Which of the 14 crystals of four elements has a minimum direct gap of 2.44 eV, to within 0.10 eV? The minimum direct gap is calculated for one candidate at a time with PBE in VASP 6.6.1. All structures were first relaxed with LDA and then used unchanged in the calculations.

For all candidates, the mean atomic mass is available in advance:

```
candidate,mean atomic mass (u)
HfSiGe2O8 (C2/m),40
NbAlPb2O6 (Pmm2),63
Cs2YAsSe (P-6m2),102
HfSiSnO6 (P2),47
PbBiClO2 (Cmcm),97
Ca2TaBiO6 (I4/m),57
BaSrZr2O6 (Amm2),50
SrBiClO2 (Cmcm),73
LaNbPb2O6 (Pmm2),74
Ba2LaSbS6 (Fm-3m),73
Cd4PbSeS4 (I-4m2),86
PdPtSe2S2 (P2_1/c),87
ZrTiPb2O6 (Amm2),65
SiGeSn2O8 (I-4),39
```

In earlier results for crystals of four elements, crystals whose mean atomic mass is higher mostly have a minimum direct gap that is smaller. This trend steers the search.

For the first candidate, PdPtSe2S2, the result is 0.64 eV. As the value falls short of the target, a crystal with a lower mean atomic mass is chosen next. This is Ca2TaBiO6, at 57 u, and the result is 2.41 eV. With this result inside the tolerance, the crystal sought has been found.